## Searching crystals of space group P-31m for a given formation energy

We are looking among 8 crystals of space group P-31m for one with a formation energy of -2.4689 eV/atom, give or take 0.0900 eV/atom. Each candidate is calculated separately with r2SCAN in VASP.

Earlier calculations give the mean nearest-neighbour distance of each candidate. The table below lists them.

```
candidate    mean nearest-neighbour distance (Å)
Zr10AlSi6Sn                               2.7705
GaSiO3                                    1.8040
BaMo2O6                                   2.0488
CaTa2O6                                   2.0373
Zr10AlCd6Sn                               2.9065
Nb6PC5                                    2.2503
W2Si                                      2.4373
Ta6CN2                                    2.1618
```

We can use what is known for crystals of space group P-31m. In earlier results, those with a larger mean nearest-neighbour distance mostly had a higher formation energy, so that is how we pick.

We start with Zr10AlCd6Sn: -0.1414 eV/atom.

That is too high, so the next pick has a smaller mean nearest-neighbour distance: Nb6PC5, at 2.2503 Å. It gives -0.5156 eV/atom.

Above the target, so a smaller mean nearest-neighbour distance is next: CaTa2O6 with 2.0373 Å. Result: -3.2681 eV/atom.

The linear estimate from the last two results is a mean nearest-neighbour distance of about 2.0991 Å. Of those left, BaMo2O6 is nearest at 2.0488 Å: -2.4450 eV/atom.

So this crystal is the one we were looking for.